This record follows a search for the biaxial strain in the (001) plane that brings the strain normal to the plane of In3Cu2Ag5 (Pm) to -1.48 %, within 0.30 %. All runs used PBE in the unnamed plane-wave code. Calculations are available only at the following settings: -3, -1.5, +1.5 and +3 %.

We start at -3 %, which gives 3.72 %. At this point the result is too high. It is known that a crystal that is stretched in a plane usually gets thinner across it. The search therefore continues with -1.5 %, and the value becomes 1.77 %. Drawing a straight line through the last two results, we expect the target at about +1.0 %. The run at +1.5 %, the nearest setting we can use, gives -1.52 %. The result lies within the tolerance, and no further runs are needed.

The runs described so far are summarised below, in the order in which they were made.

| strain (%) | normal strain (%) |
|---|---|
| -3 | 3.72 |
| -1.5 | 1.77 |
| 1.5 | -1.52 |